**The band gap of crystals of space group P312 and the search for a prescribed value**

The aim is to identify, among 11 crystals of space group P312, one with a band gap of 1.53 eV within 0.10 eV. The candidates are calculated one after the other with PBE in Quantum ESPRESSO. Prior to these calculations, the structures had been relaxed with PBEsol. Values of the mean atomic mass, known beforehand for every candidate, are collected in the following table.

```
candidate	mean atomic mass (u)
ZnSnPbCl6	67
Zr6CO	72
CdSnPbCl6	72
CaMoSnO6	39
Ti3O	40
CaTiMoO6	31
Hf3O	138
CaSnPbCl6	64
CaHfMoO6	46
Hf6CO	137
SrBiSbO6	57
```

Earlier results for crystals of space group P312 show that those with a higher mean atomic mass mostly have a smaller band gap. This is used to guide the choice of candidates.

As the first candidate, SrBiSbO6 is taken. Its band gap comes out as 1.81 eV. This result is too high, so a crystal with a higher mean atomic mass is taken next: ZnSnPbCl6, with a mean atomic mass of 67 u. It gives 1.56 eV. The target of 1.53 eV is met within the tolerance, and the search among the crystals ends here.